The lattice parameter c of LiInO (C2/m) should come to 8.58 Å, within 0.02 Å. The pressure that achieves this is sought with rev-vdW-DF2 in CP2K 2026.2. At 0, 2, 4 and 8 GPa a run is possible, and at no other setting.

Starting at 0 GPa yields 8.75 Å.

The value so far is too high. Since pressure usually shortens the lattice parameters, the next setting is 4 GPa. It gives 8.57 Å. Close enough to 8.58 Å. The search stops after two runs.